The aim is the strain along [110] under uniaxial stress that brings the transverse strain of NbO2 (I4_1/amd) to -0.18 %, within 0.04 %. Calculations with PBEsol in VASP answer this. Computations were restricted to -1, -0.5, +0.5 and +1 %.

Starting at +1 %, the result is -0.35 %. As a crystal that is stretched in one direction usually shrinks across it and the result so far is too low, the search moves to -0.5 %, giving 0.18 %. From a straight line through the last two results, the target lies at about +0.52 %. We run at +0.5 %, the nearest setting available, and obtain -0.17 %. This is within tolerance of the target, and the search ends.